# Biaxial strain in the (110) plane needed to reach a target band gap for KLaSn2O6 (P4/mmm)

Goal: find the biaxial strain in the (110) plane at which KLaSn2O6 (P4/mmm) has a band gap of 1.48 eV within 0.01 eV, using LDA calculations in VASP. At settings other than 0, +0.5, +1 and +1.5 %, no runs can be done.

At 0 %, the first run gives 1.76 eV.

With the first run at a limit of the range and its value too high, the remaining choices all lie on one side. The run at +1 % yields 1.58 eV.

A straight line through the last two runs reaches the target at about +1.56 %. The nearest available setting, +1.5 %, gives 1.48 eV.

The target of 1.48 eV is met within the tolerance, and the search is complete after three runs.